Finding the biaxial strain in the (0001) plane at which GaBSbAs (R3m) reaches a target mean nearest-neighbour distance

The question addressed here is the biaxial strain in the (0001) plane needed for the mean nearest-neighbour distance of GaBSbAs (R3m) to reach 2.242 Å within 0.001 Å. It is answered by r2SCAN calculations run in GPAW. Calculations are available only at 0, +0.8, +1.6 and +2.4 %.

At 0 %, the starting point, the value is 2.228 Å. It is known that stretching a crystal usually moves its atoms apart. Given a result that is too low, the search continued with +0.8 %, which gave 2.235 Å. A straight line through the previous two results crosses the target at about +1.60 %. Taking the nearest available setting, +1.6 %, yields 2.242 Å. With this result inside the tolerance, the search is complete.